The task: find, among 14 crystals of four elements, a crystal whose effective electron mass is 0.66 mₑ, within 0.02 mₑ. Each candidate gets its own PBEsol calculation in VASP 6.6.1. From earlier calculations, each candidate has the following band gap:

```json
[
  {"candidate": "LiScHf2O6", "structure": "Pmm2", "band gap (eV)": 3.4},
  {"candidate": "TlPbI2Br", "structure": "Pmmm", "band gap (eV)": 0.7},
  {"candidate": "AlB5As2P4", "structure": "Cm", "band gap (eV)": 0.6},
  {"candidate": "Al2In3Sb2P3", "structure": "Cm", "band gap (eV)": 0.5},
  {"candidate": "ZnCd3SeS3", "structure": "Cm", "band gap (eV)": 1.0},
  {"candidate": "Al3Ga2As4P", "structure": "R3m", "band gap (eV)": 1.1},
  {"candidate": "K6NbPSe8", "structure": "R3", "band gap (eV)": 1.8},
  {"candidate": "ZrHfGe2O8", "structure": "C222", "band gap (eV)": 3.0},
  {"candidate": "Zr2HfSiO8", "structure": "P2/m", "band gap (eV)": 2.5},
  {"candidate": "AlCuSi2O6", "structure": "C2/c", "band gap (eV)": 2.6},
  {"candidate": "Al2Ga5BiO12", "structure": "R3", "band gap (eV)": 2.1},
  {"candidate": "BaCuSF", "structure": "P4/nmm", "band gap (eV)": 1.5},
  {"candidate": "Cs2PdPt2S4", "structure": "C2/m", "band gap (eV)": 1.2},
  {"candidate": "AlInAu2S4", "structure": "P222_1", "band gap (eV)": 0.6}
]
```

Earlier results on crystals of four elements point to a trend: where the band gap is larger, the effective electron mass is mostly larger. This trend guides the choice. For ZnCd3SeS3, our first candidate, the effective electron mass is 0.11 mₑ. That is too low, so we turn to a crystal with a larger band gap: AlCuSi2O6, with 2.6 eV. It gives 0.66 mₑ. This is the crystal we are looking for, so the search stops here.